The task: find the strain along [0001] under uniaxial stress at which LaCu2 (P6/mmm) has a density of 7.394 g/cm³, to within 0.004 g/cm³. We compute with PBEsol in the unnamed plane-wave code. The set of possible settings consists of 0, +0.8, +1.6 and +2.4 % and nothing in between.

A first run at +2.4 % returns 7.368 g/cm³. The current result is too low. We use the fact that stretching a crystal usually lowers its density and choose +0.8 % as the next setting. This run gives 7.421 g/cm³. A linear estimate puts the target at about +1.62 %. The closest available setting is +1.6 %, which yields 7.394 g/cm³. The result meets the target 7.394 g/cm³ within the tolerance, and we stop here after three runs.